**Finding the share of Te replaced by S that gives Ga2TeSe (single layer) a desired lattice parameter a**

For Ga2TeSe (single layer), we searched for the share of Te replaced by S that brings the lattice parameter a to 3.89 Å, allowing a deviation of 0.02 Å, using PET-MAD-S 1.6 as implemented in UPET. Runs are available at 0, 33.3, 66.7 and 100 % and at no other settings.

Beginning at 100 %, we find 3.68 Å.

Because the first run was already at a limit of the range and came out too low, the remaining choices all fall on one side. 66.7 % was next in line and produced 3.75 Å.

A straight line through the last two runs reaches the target at about 0 %. The nearest available setting is 0 %, which gives 3.93 Å.

Since the target falls between the values obtained at 0 % and 66.7 %, the next run was placed at 33.3 %, which yields 3.84 Å.

We could not find a setting within the tolerance of the target. The neighbouring settings 0 % and 33.3 % give results on either side of 3.89 Å, and 0 % is the closer one at 3.93 Å. A linear estimate between them reaches the target near 15 %.

All of the runs described above are summarised in the following table, in chronological order.

| share replaced (%) | a (Å) |
|---|---|
| 100 | 3.68 |
| 66.7 | 3.75 |
| 0 | 3.93 |
| 33.3 | 3.84 |